### The thickness of a film with (10-10) faces at which Nb2AlC (P6_3/mmc) reaches the wanted surface energy

To find the thickness of a film with (10-10) faces at which Nb2AlC (P6_3/mmc) has a surface energy of 2.451 J/m² (within 0.010 J/m²), I did a series of SevenNet-0 runs with SevenNet 0.13.0. The calculations can only be run at 5.4, 8.1, 10.8 and 13.5 Å.

To begin with I did a run at 13.5 Å and got 2.652 J/m². The first run used a setting at one end of the range, and its result was too high. That leaves only the settings on one side, so I tried 10.8 Å next, which gave 2.651 J/m². The change was in the right direction, only too small. The next run, further on at 5.4 Å, gave 2.446 J/m². That falls within the tolerance, so no further runs were needed.